At which strain along [111] under uniaxial stress does Cs2SnI6 (Fm-3m) have a volume per atom of 48.779 Å³, to within 0.050 Å³? Calculations with PET-OMat-S in UPET are used to answer this. Runs are possible only at the following settings: -2, -1, 0, +1 and +2 %.

The search begins at -2 %, which gives 48.391 Å³. The value so far is too low. Because stretching a crystal usually gives it more volume, the next run uses -1 %, which gives 48.594 Å³. Using a straight line through the two latest results gives about -0.1 %, and the run at 0 %, the nearest setting, gives 48.755 Å³. This lies within the tolerance, so the search ends here.